Which of the crystals of space group Pm-3m that contain iodine has the wanted volume per atom

Which of 8 crystals of space group Pm-3m that contain iodine has a volume per atom of 31.7 Å³, within 0.8 Å³? The volume per atom is calculated for one candidate at a time. The calculations use PET-OMAD-S in UPET 0.3.1. Each candidate comes with a known mean atomic mass. The values are listed here.

```
candidate  mean atomic mass (u)
Na4IBr3                      57
K4IF3                        43
Na4IF3                       34
Cs3NaI4                     116
Na4I3Cl                      64
Rb3KI4                      100
KLi3I4                       71
Rb4IF3                       66
```

The choice is guided by earlier results. In crystals of space group Pm-3m that contain iodine, the mean atomic mass and the volume per atom mostly rise together. A higher mean atomic mass points to a larger volume per atom. The search begins with Na4IF3. The volume per atom is 20.0 Å³. Too low. The next candidate needs a higher mean atomic mass. That is Na4I3Cl, at 64 u. Its result is 30.6 Å³. Use a straight line through the two latest results. It suggests a mean atomic mass of about 67 u. The nearest candidate left is Rb4IF3, at 66 u. It gives 32.4 Å³. The search ends here. This crystal is the one sought.